The task is to identify, among 8 crystals of space group P-6 that contain phosphorus, one with a mean nearest-neighbour distance of 2.324 Å within 0.020 Å. Calculations with PBEsol in VASP are carried out for one candidate at a time.

The table below gives the known mean atomic mass for every candidate.

```
candidate    mean atomic mass (u)
Ti2Co12P7                   48.56
Hf3Ru3BiAsP                128.17
Mn3Fe3SbP2                  57.34
Ca3Ag3AsP2                  64.52
Ca3Ag3SbP2                  69.73
Mn3Ru3AsP2                  67.21
Ca3Ag3BiP2                  79.42
Hf2Ru2AsP                  110.84
```

Within crystals of space group P-6 that contain phosphorus, earlier results suggest that the mean nearest-neighbour distance is mostly larger where the mean atomic mass is higher. The candidates are chosen with this in mind. The first candidate is Ca3Ag3AsP2, whose mean nearest-neighbour distance comes out as 2.737 Å. The last result is too high, so a crystal with a lower mean atomic mass was taken next: Ti2Co12P7, with a mean atomic mass of 48.56 u. It gave 2.191 Å. A linear estimate from the last two results suggests a mean atomic mass of roughly 52.45 u. The closest remaining candidate is Mn3Fe3SbP2, with 57.34 u, whose calculation yielded 2.321 Å. This crystal meets the requirement, and the search is accordingly closed.